**Target uniaxial stress for SiSn (P-3m1): search over strain along [11-20] under uniaxial stress**

This search targets a uniaxial stress of 0.276 GPa, within 0.060 GPa, for SiSn (P-3m1), varying the strain along [11-20] under uniaxial stress. All runs use CHGNet 0.3.0 in the chgnet package. Runs can be performed at -2, -1, +1 and +2 %, and at no other setting.

A first calculation at +2 % gives 0.453 GPa. It is known that more stretching needs more tensile stress. As the value was too high, the search moved to +1 %, and the result was 0.175 GPa. The search ends without a match. The settings +1 % and +2 % are adjacent, and their results bracket the target of 0.276 GPa, yet both fall outside the tolerance. The closest result, 0.175 GPa, belongs to +1 %. A straight line between the two results meets the target at approximately +1.4 %.